### AlNi (CsCl type): setting the transverse strain by strain along [110] under uniaxial stress

The question is which strain along [110] under uniaxial stress brings the transverse strain of AlNi (CsCl type) to 0.63 %, within 0.06 %. Calculations with PBE in GPAW answer it. The set of possible settings is limited to -2, -1, +1 and +2 %.

First setting: -1 %. Result: 0.28 %. So far the result is too low. Since a crystal that is stretched in one direction usually shrinks across it, the next setting is -2 %. It gave 0.62 %. This is within the tolerance. The search ends.